Selecting from films with (0001) faces by work function

The aim is to find, among 12 films with (0001) faces, one with a work function of 5.169 eV (tolerance 0.080 eV). Candidates are calculated one by one using PBEsol in Quantum ESPRESSO 7.5.

The candidates and their mean nearest-neighbour distances, as obtained in earlier calculations, are as follows:

<table>
<tr><th>candidate</th><th>crystal structure</th><th>film</th><th>mean nearest-neighbour distance (Å)</th></tr>
<tr><td>TiNiO3(0001)</td><td>R-3</td><td>9.0 Å</td><td>1.84</td></tr>
<tr><td>In2Pt3(0001)</td><td>P6_3/mmc</td><td>20.6 Å</td><td>2.72</td></tr>
<tr><td>W2Mo5(0001)</td><td>–</td><td>13 Å, Mo at the surface</td><td>2.60</td></tr>
<tr><td>Fe2O3(0001)</td><td>R-3c</td><td>6.6 Å</td><td>1.83</td></tr>
<tr><td>Al(0001)</td><td>–</td><td>7 Å, Al at the surface</td><td>2.82</td></tr>
<tr><td>La(0001)</td><td>P6_3/mmc</td><td>20.6 Å</td><td>3.55</td></tr>
<tr><td>Ag(0001)</td><td>P6_3/mmc</td><td>16.3 Å</td><td>2.86</td></tr>
<tr><td>ScZn3(0001)</td><td>P6_3/mmc</td><td>6.5 Å</td><td>2.70</td></tr>
<tr><td>CuAu2(0001)</td><td>P-3m1</td><td>6.6 Å</td><td>2.65</td></tr>
<tr><td>BaPb3(0001)</td><td>R-3m</td><td>5.7 Å</td><td>3.31</td></tr>
<tr><td>MnFe2Ni9(0001)</td><td>P-3m1</td><td>18.2 Å</td><td>2.45</td></tr>
<tr><td>CoNi2(0001)</td><td>P-3m1</td><td>18.0 Å</td><td>2.43</td></tr>
</table>

Among films with (0001) faces, a larger mean nearest-neighbour distance has mostly gone with a smaller work function in earlier results. The search used this as a guide.

The search begins with La(0001), whose work function comes out at 3.308 eV. To bring the value up, a candidate with a smaller mean nearest-neighbour distance is needed. MnFe2Ni9(0001), whose mean nearest-neighbour distance is 2.45 Å, gives 5.206 eV. The result lies within the tolerance, which makes this the crystal being looked for.